For Si7Sn (P-43m), the biaxial strain in the (001) plane is sought that gives a mean nearest-neighbour distance of 2.397 Å, with a tolerance of 0.001 Å. All runs use PET-OMAD-S in UPET 0.3.1. No setting other than -1, -0.5, 0, +0.5 and +1 % can be used in the runs.

An initial run at −1 % returns 2.385 Å. The current result is too low. It is known that stretching a crystal usually moves its atoms apart, so the search moves to −0.5 %, where the value is 2.389 Å. On a linear estimate the target lies at about +0.50 %. Of the settings available, +0.5 % is nearest. It gives 2.397 Å. This meets the target of 2.397 Å within the tolerance, and the search stops here.